To find a crystal among 12 films that contain arsenic with an electron affinity of 4.7 eV (within 0.1 eV), I calculated candidates one at a time using PBE+D3(BJ) in VASP. All calculations start from structures already relaxed with PBEsol. For each candidate, the band gap is available from earlier calculations:

```
candidate        crystal structure                     film  band gap (eV)
GaBSbAs(11-20)                 R3m                    7.7 Å           0.56
AlGaInAs3(010)                Imm2                    8.2 Å           1.00
In5Sb2As3(110)                   –  11 Å, Sb at the surface           0.45
SiGeAs2O(010)                   Cc                   12.7 Å           0.87
Ga5As3P2(11-20)                R3m                    7.9 Å           1.05
ZnSnSbAs(11-20)                R3m                   10.6 Å           0.37
BaGa2As2(010)               P2_1/c                   19.7 Å           0.90
CaAlAs(11-20)                 P3m1                    9.9 Å           0.33
InAs(110)              zinc blende                    6.4 Å           0.40
BaZnAsF(100)                P4/nmm                    4.2 Å           1.05
In2AsN(110)                      –    9 Å, N at the surface           0.17
CdGeAs2(110)                 I-42d                    8.4 Å           0.57
```

For films that contain arsenic, earlier results suggest that a larger band gap usually comes with a smaller electron affinity, so the choice follows that trend.

The first candidate is InAs(110), and its electron affinity comes out as 4.5 eV.

Since the result is below the target, I picked CaAlAs(11-20), with a smaller band gap of 0.33 eV, and got 3.3 eV.

Against expectation, CaAlAs(11-20) lands further from the target, which shows that band gap isn't the only factor. To bring the value up, In2AsN(110) is next, as its band gap is smaller (0.17 eV). The result is 4.6 eV.

This crystal matches 4.7 eV within tolerance, which ends the search.